### Matching a target band gap within a set of crystals with the wurtzite structure

Which of 13 crystals with the wurtzite structure has a band gap of 2.309 eV, within 0.100 eV? Candidates are calculated one after another with r2SCAN+rVV10, run in VASP 6.6.1. A separate PBEsol relaxation preceded these calculations. Listed below is the mean atomic mass of each candidate, known beforehand.

```json
[
  {"candidate": "SnC", "mean atomic mass (u)": 65.4},
  {"candidate": "SiGe", "mean atomic mass (u)": 50.4},
  {"candidate": "GaN", "mean atomic mass (u)": 41.9},
  {"candidate": "WN", "mean atomic mass (u)": 98.9},
  {"candidate": "BP", "mean atomic mass (u)": 20.9},
  {"candidate": "SiC", "mean atomic mass (u)": 20.0},
  {"candidate": "NbN", "mean atomic mass (u)": 53.5},
  {"candidate": "CdS", "mean atomic mass (u)": 72.2},
  {"candidate": "ZnTe", "mean atomic mass (u)": 96.5},
  {"candidate": "CdSe", "mean atomic mass (u)": 95.7},
  {"candidate": "MgO", "mean atomic mass (u)": 20.2},
  {"candidate": "ZnS", "mean atomic mass (u)": 48.7},
  {"candidate": "AlP", "mean atomic mass (u)": 29.0}
]
```

Among crystals with the wurtzite structure, a higher mean atomic mass has mostly gone with a smaller band gap in earlier results. The choice is guided by this. First candidate: CdSe. Result: 1.091 eV. Since the last value falls short of the target, a candidate with a lower mean atomic mass is chosen. SnC (65.4 u) gives 1.242 eV. The result is too low, so a crystal with a lower mean atomic mass is taken next: AlP, with 29.0 u. It gives 2.257 eV. The crystal sought has been found.